# Finding a crystal with a target minimum direct gap among crystals with the rock-salt structure

I looked for a crystal among 13 crystals with the rock-salt structure whose minimum direct gap is 5.796 eV to within 0.200 eV, computing one at a time with vdW-DF-cx in SIESTA 5.4.2.

Candidates and their known mean atomic mass:

| candidate | mean atomic mass (u) |
|---|---|
| SrS | 59.84 |
| RbBr | 82.69 |
| BaS | 84.70 |
| RbH | 43.24 |
| NaCl | 29.22 |
| ZnO | 40.69 |
| BN | 12.41 |
| PbTe | 167.40 |
| PbS | 119.63 |
| NaF | 20.99 |
| MgS | 28.18 |
| MgSe | 51.64 |
| MgO | 20.15 |

Among crystals with the rock-salt structure, those with a higher mean atomic mass have mostly had a smaller minimum direct gap in earlier results. That guides which candidate to try.

The first candidate is MgSe, with a minimum direct gap of 2.618 eV. Fell short. Next, BN, whose mean atomic mass is lower at 12.41 u, gives 5.822 eV. That is the one, so no further candidates need to be checked.